At which pressure does ZrTi6TaSi8 (Pmm2) attain a lattice parameter c of 8.26 Å within 0.02 Å? I address this question with r2SCAN in VASP. The settings available to me were 0, 4, 8 and 12 GPa, and I have no results in between.

I begin at 0 GPa, where I find 8.69 Å.

At this point my result was too high. It is known that pressure usually shortens the lattice parameters, so the next setting I chose was 8 GPa, and it yielded 8.37 Å.

From a linear estimate based on the last two runs, I expect the target near 10.7 GPa. I run the closest available setting, 12 GPa, and obtain 8.25 Å.

The result agrees with 8.26 Å within the tolerance, which concluded the search. In total I made three runs.